Target for SiGeO4 (I4_1md): density of 5.277 g/cm³, tolerance 0.020 g/cm³. The setting varied is biaxial strain in the (001) plane. Calculations use PET-OMAD-S in UPET. The grid of settings is fixed at -3, -1.5, 0, +1.5 and +3 %, so every run has to use one of these.

Run 1: +3 %, result 5.054 g/cm³. Current result: too low. Because stretching a crystal usually lowers its density, 0 % is the setting to try next. The run gives 5.283 g/cm³. This is within tolerance of the target, so the search ends.